At which pressure does the lattice parameter b of HgSnTeSe (Ima2) come to 7.562 Å, within 0.050 Å? Calculations with PBE, performed in VASP, are used to answer this. Only the following settings can be evaluated: 0, 1.5, 3 and 6 GPa.

The starting point is 1.5 GPa. The result there is 7.425 Å. With the result too low, the next setting is chosen on the side indicated by physics: pressure usually shortens the lattice parameters. The run at 0 GPa returns 7.662 Å. The search ends without a setting that satisfies the tolerance. Between the adjacent settings 0 GPa and 1.5 GPa the result crosses 7.562 Å, but neither value is close enough. Of the two, 0 GPa comes closest with 7.662 Å. Interpolating linearly, the target would be reached at about 0.6 GPa.